### ZnGa4HgS8 (C2): finding the pressure that gives the wanted lattice parameter a

For ZnGa4HgS8 (C2), which pressure gives a lattice parameter a of 12.2286 Å? A result within 0.0300 Å counts. We find out with PBE in VASP 6.6.1. The calculations can be done at 0, 1.5, 3 and 6 GPa. No other settings are available.

First run: at 3 GPa, we get 12.0728 Å. The last value was too low. Since pressure usually shortens the lattice parameters, the right move is toward 0 GPa. The result there is 12.4339 Å. A straight line through the last two points meets the target at roughly 1.7 GPa. So we try 1.5 GPa next. The result is 12.2419 Å. That falls within the tolerance. We are done after three runs.